The question was at which biaxial strain in the (001) plane the density of SrSe (rock salt) reached 4.62 g/cm³, within 0.02 g/cm³. I answered it with calculations using PBEsol in Quantum ESPRESSO. Runs were possible at 0, +1, +2 and +3 % and at no other settings.

The starting point was 0 %, and the run there gave 4.65 g/cm³. The result so far was too high, and stretching a crystal usually lowers its density. That pointed to +1 % as the next setting, which gave 4.57 g/cm³. I stopped once it was clear that no setting would work. 0 % and +1 % are neighbours, and their results enclosed 4.62 g/cm³, but neither came within the tolerance. A straight line through the two results crosses the target at about +0.4 %. The closest actual result was 4.65 g/cm³, for 0 %.